# Target median optical transition energy for SrSnO3 (I4/mcm): search over strain along [110] under uniaxial stress

At which strain along [110] under uniaxial stress does the median optical transition energy of SrSnO3 (I4/mcm) come to 8.476 eV, within 0.009 eV? Calculations with PBEsol in VASP 6.6.1 are used to answer this. Runs can be performed at -3.6, -2.4, -1.2 and 0 %, and at no other setting.

A first calculation at 0 % gives 8.289 eV. The first run used the extreme setting at one end of the available range, and its value was already too low. Only settings on one side of it could therefore raise the value, and the next run used −1.2 %, which gave 8.368 eV.

Linear estimation from the last two runs places the target near −2.8 %. The closest available setting, −2.4 %, gives 8.430 eV. A straight line through the last two runs reaches the target at about −3.3 %. The nearest available setting is −3.6 %, which gives 8.477 eV. This meets the target within the tolerance. In total, four runs were needed.